The aim is to find the strain along [001] under uniaxial stress that brings the band gap of Si2GeSn3N8 (Pm) to 2.164 eV within 0.010 eV. We calculate this with HSE06@PBE in GPAW 26.7.0. The structures come from a prior relaxation with PBE. We compute this quantity only at -2, -1, 0, +1 and +2 %.

The search begins at 0 %, which yields 2.294 eV. A second run at -1 % gives 2.341 eV. It is needed because the first value is too high and one run does not show which way to move. The straight line through the two most recent points crosses the target at roughly +2.8 %. Running at +2 %, as close as the settings allow, gives 2.161 eV. This run satisfies the tolerance and completes the search.